# Strain along [001] under uniaxial stress as a control on the mean nearest-neighbour distance of Ba3SrO4 (Pm-3m)

For Ba3SrO4 (Pm-3m), the goal is a mean nearest-neighbour distance of 2.7257 Å within 0.0020 Å, and the strain along [001] under uniaxial stress that gives it is sought through PBE calculations in Quantum ESPRESSO. Runs are possible at 0, +1.5, +3 and +4.5 % only, so the answer has to be one of these settings.

Starting at 0 %, the calculation gives 2.7425 Å. A value above the target came from the very first run, which used an extreme setting. Only the settings on the opposite side are left, and +1.5 % is tried next, giving 2.7318 Å. From a linear estimate through the last two runs, the target lies near +2.4 %, so the next run is at +3 %, the closest setting available. It gives 2.7219 Å. None of the settings meets the tolerance. The results for +1.5 % and +3 %, which are neighbours, lie on either side of 2.7257 Å. Closest is +3 % with 2.7219 Å, and linear interpolation between the two places the target near +2.4 %.